**Determination of the biaxial strain in the (0001) plane at which Si5Ge5Pb2 (P3m1) reaches a target volume per atom**

Objective: find the biaxial strain in the (0001) plane at which the volume per atom of Si5Ge5Pb2 (P3m1) reaches 24.53 Å³ within 0.06 Å³. Each run is an r2SCAN calculation in the unnamed plane-wave code. Runs are available only at the following settings: -1.6, -0.8, 0, +0.8 and +1.6 %.

At 0 %, the calculated value is 24.25 Å³. The current result is too low. It is known that stretching a crystal usually gives it more volume. Accordingly, +1.6 % is chosen next. Result: 24.86 Å³. A straight line through the two most recent results crosses the target at approximately +0.73 %. Calculated at +0.8 %: 24.55 Å³. This meets the target: at +0.8 % the value is 24.55 Å³. The search used three runs.